## Finding the share of Be replaced by Mn that gives BeSe (zinc blende) the wanted longitudinal speed of sound

Here's a search for the share of Be replaced by Mn at which BeSe (zinc blende) has a longitudinal speed of sound of 4.3 km/s (tolerance 0.1 km/s). All runs are PBEsol, done in VASP. Runs are limited to 0, 25, 50, 75 and 100 %, and no other settings are available.

First run: 0 %, giving 5.9 km/s. That first value was too high, and because it came from the setting at the edge of the range, there's just one direction left to try. 50 % came next and gave 4.6 km/s. That moved the right way but not far enough, so the next run is further on, at 75 %. It gives 4.3 km/s. That sits within the tolerance of the target, so no further runs are needed. Total: three runs.